**Finding the biaxial strain in the (001) plane that gives AlB7N8 (Cm) a chosen minimum direct gap**

This section finds the biaxial strain in the (001) plane at which the minimum direct gap of AlB7N8 (Cm) comes to 4.02 eV, within 0.02 eV, using calculations with PBE in Quantum ESPRESSO. Calculations are available only at 0, +1, +2 and +3 %.

The search begins at 0 %, which gives 3.86 eV. At the first setting, which lies at the edge of the range, the value was too low. The search continues on the only side left, with +2 %, and the result is 4.08 eV. On a straight line through the last two runs, the target falls at roughly +1.5 %. The next run is therefore at +1 %, which gives 3.98 eV. The search ends without a match. Between +1 % and +2 %, two adjacent settings, the result crosses the target of 4.02 eV, although neither comes within the tolerance. Of the two, +1 % comes closest with 3.98 eV. Interpolating linearly gives a setting of about +1.4 %.